Screening sheets that contain sulfur for a target interlayer binding energy

Aim: among 8 sheets that contain sulfur, find one with an interlayer binding energy of 0.359 J/m², within 0.006 J/m². Candidates are calculated one by one with rev-vdW-DF2 in Quantum ESPRESSO.

Each candidate's layer spacing, taken from earlier calculations:

```
candidate                          form  layer spacing (Å)
MoSeS      turned 180°, S over a hollow               6.42
TaS2             turned 180°, S over Ta               6.14
SnTeS            turned 180°, Te over S               7.08
HfSeS              parallel, Se over Hf               6.19
SnSeS              parallel, Se over Sn               6.20
WS2               turned 180°, S over W               6.23
NiSO              turned 180°, O over O               4.50
In2SeS              parallel, S over Se               9.04
```

For sheets that contain sulfur, earlier results suggest that the interlayer binding energy is mostly lower where the layer spacing is larger, so the choice follows the layer spacing. First candidate: In2SeS, with an interlayer binding energy of 0.152 J/m². The result is too low. Next comes SnTeS, whose layer spacing is smaller (7.08 Å). It gives 0.209 J/m². Since the result falls short of the target, the next candidate is chosen with a smaller layer spacing. This is TaS2, with a layer spacing of 6.14 Å, and its calculation yields 0.361 J/m². This crystal is the one the search was looking for.